This search looks for the strain along [111] under uniaxial stress at which the volume per atom of Al2CoRu (Heusler) equals 12.579 Å³ within 0.008 Å³. Each run is a PBE calculation in the unnamed plane-wave code. Runs are possible at -2.4, -1.6, -0.8 and 0 %, and at no settings outside this list.

The first run, at 0 %, gives 12.638 Å³. The value so far is too high. Since stretching a crystal usually gives it more volume, I moved to -0.8 %, which gave 12.584 Å³. The search is complete after two runs, as the result falls within the tolerance.